### The band gap of films that contain aluminium: a search for a target value

We seek, among 11 films that contain aluminium, a crystal with a band gap of 0.339 eV. A deviation of 0.040 eV is accepted. Each candidate is calculated separately with PBE, using VASP 6.6.1.

Each candidate's mean nearest-neighbour distance is available from earlier calculations. These values appear in the table that follows.

| candidate | crystal structure | film | mean nearest-neighbour distance (Å) |
|---|---|---|---|
| AlRu(110) | CsCl type | 8.5 Å | 2.589 |
| Al2GaAs3(010) | Imm2 | 18.3 Å | 2.473 |
| Sc2AlN3(10-10) | P-3m1 | 8.1 Å | 2.010 |
| AlSb(11-20) | wurtzite | 6.6 Å | 2.675 |
| AlNi(110) | CsCl type | 6.1 Å | 2.463 |
| AlGa2As3(010) | Imm2 | 6.1 Å | 2.474 |
| Al3AsP2(100) | Pmn2_1 | 9.9 Å | 2.374 |
| AlAs(001) | rock salt | 15.9 Å | 2.587 |
| Al6SbAs4P(010) | Cm | 18.4 Å | 2.454 |
| AlAgRhRu(110) | F-43m | 6.6 Å | 2.581 |
| AlGaO3(0001) | R-3 | 17.9 Å | 1.885 |

Earlier results for films that contain aluminium show a pattern. Those with a larger mean nearest-neighbour distance mostly have a smaller band gap. This guides the choice of candidates. The starting candidate is Al6SbAs4P(010). The value obtained is 0.825 eV. Too high. We move to a larger mean nearest-neighbour distance and select AlAgRhRu(110), with 2.581 Å. There the value is 0.000 eV. On a linear estimate, the target corresponds to a mean nearest-neighbour distance of about 2.529 Å. The nearest remaining candidate is AlGa2As3(010), with a mean nearest-neighbour distance of 2.474 Å. It yields 0.356 eV. The result matches the target of 0.339 eV. This crystal is the one sought.